Calculations with r2SCAN, performed in VASP, are used to determine the strain along [11-20] under uniaxial stress at which AlGa2SbAs2 (P3m1) attains a volume per atom of 24.882 Å³, to within 0.010 Å³. The set of settings at which calculations were possible is limited to 0, +0.5, +1 and +1.5 %.

Calculated at 0 %, the value is 24.809 Å³. Given that the present result is too low, and given that stretching a crystal usually gives it more volume, the appropriate next setting is +0.5 %. It gives 24.877 Å³. This value meets the target of 24.882 Å³ within the tolerance, so no further runs are required.